# Finding the biaxial strain in the (100) plane that gives HfWMo2N4 (P2/m) the wanted volume per atom

Goal: the biaxial strain in the (100) plane that brings the volume per atom of HfWMo2N4 (P2/m) to 10.712 Å³, within 0.009 Å³. Each run is a calculation with SevenNet-l3i5 in SevenNet 0.13.0. For reference, the settings that can be run are 0, +0.5, +1 and +1.5 %. Values in between cannot be computed directly.

The run at 0 % comes out at 10.537 Å³. So far the result is too low. It is known that stretching a crystal usually gives it more volume. That points to +1 % as the next setting, and it gives 10.651 Å³. A linear estimate from the last two points puts the target near +1.54 %. I run at +1.5 %, the closest setting, and get 10.711 Å³. This lies within the tolerance of the target, so the search ends here.